Here, 11 crystals of space group R3m are candidates for an effective electron mass of 0.233 mₑ, with a tolerance of 0.040 mₑ. Their effective electron masses are calculated singly with rev-vdW-DF2, run in Quantum ESPRESSO, until one fits.

Each candidate's minimum direct gap is known from earlier work of this kind and is shown in the following table.

| candidate | minimum direct gap (eV) |
|---|---|
| SrPbPI | 1.612 |
| LiPO3 | 3.280 |
| VPb3PO8 | 3.191 |
| BN | 4.711 |
| MoSe2 | 1.490 |
| ScInAsCl | 1.530 |
| Ga2PBr | 1.480 |
| Zn3PbO4 | 0.905 |
| Ga2PCl | 1.665 |
| Ga2PI | 0.928 |
| TaPb3PO8 | 2.913 |

Among crystals of space group R3m, previous calculations indicate that a larger minimum direct gap usually goes with a larger effective electron mass. This trend informs which candidate to examine next.

1. For BN, the first crystal examined, the result is 0.510 mₑ.
2. The result exceeds the target, and the search turns to a smaller minimum direct gap. The choice is LiPO3, at 3.280 eV, which yields 0.705 mₑ.
3. Contrary to expectation, LiPO3 lies further from the target. The minimum direct gap alone does not decide the outcome, and the search goes on. With the value above the target, Ga2PCl is chosen for its smaller minimum direct gap of 1.665 eV. Its result is 0.217 mₑ.

With this value close to 0.233 mₑ, the search has found its crystal after three runs.